### Screening crystals that contain hafnium for a given minimum direct gap

Which of the 10 crystals that contain hafnium has a minimum direct gap within 0.100 eV of 2.514 eV? I calculated the candidates in turn with PBE, using CP2K 2026.2. For each candidate, the mean nearest-neighbour distance from earlier calculations is as follows.

| candidate | mean nearest-neighbour distance (Å) |
|---|---|
| Hf3SnO8 (I-42m) | 2.04 |
| BaHfMoO6 (F-43m) | 2.06 |
| BaHfFe2O6 (R3) | 2.04 |
| HfGa4O8 (C2/m) | 1.92 |
| Sr3HfTiO7 (I4mm) | 2.15 |
| HfTi3O8 (C2/m) | 1.97 |
| ZrHfGe2O8 (I-4m2) | 1.83 |
| Zr3HfS8 (C222) | 2.54 |
| Zr2HfTiO8 (Immm) | 2.03 |
| Zr3HfS8 (I-42m) | 2.52 |

The choice of the next candidate is guided by earlier results for crystals that contain hafnium, in which a larger mean nearest-neighbour distance mostly coincided with a smaller minimum direct gap.

For the first candidate, Zr3HfS8 (C222), the minimum direct gap comes out as 0.353 eV.

Too low, so BaHfMoO6 was next, as its mean nearest-neighbour distance of 2.06 Å is smaller. The result was 1.272 eV.

The value is too low. Moving to a smaller mean nearest-neighbour distance, the next candidate was ZrHfGe2O8, with 1.83 Å, and it gave 3.957 eV.

A linear estimate from the last two results points to a mean nearest-neighbour distance near 1.95 Å. The closest remaining candidate is HfTi3O8, at 1.97 Å, which gives 1.871 eV.

Draw a straight line through the last two points. It reaches the target at a mean nearest-neighbour distance of roughly 1.93 Å. HfGa4O8, at 1.92 Å, is the closest match left. It gives 2.560 eV.

The result agrees with 2.514 eV, which identifies this crystal as the one sought.